## Which biaxial strain in the (0001) plane gives the wanted density for Mo2TeSe3 (P3m1)

The question was which biaxial strain in the (0001) plane brings the density of Mo2TeSe3 (P3m1) to 7.505 g/cm³, give or take 0.010 g/cm³. I answered it with PBE+D3(BJ) runs in VASP 6.6.1. Keep in mind that the settings are limited to -2.25, -1.5, -0.75 and 0 %.

The starting point was 0 %, which gave 7.416 g/cm³. We are too low at this point. It is known that stretching a crystal usually lowers its density. That points to -1.5 %, which gives 7.595 g/cm³. A linear estimate from the last two runs puts the target near -0.75 %. I used -0.75 %, the closest setting available. The result was 7.505 g/cm³. This lies within the tolerance of the target. The search took three runs.

Below is each run I described, in the same order.

| strain (%) | density (g/cm³) |
|---|---|
| 0 | 7.416 |
| -1.5 | 7.595 |
| -0.75 | 7.505 |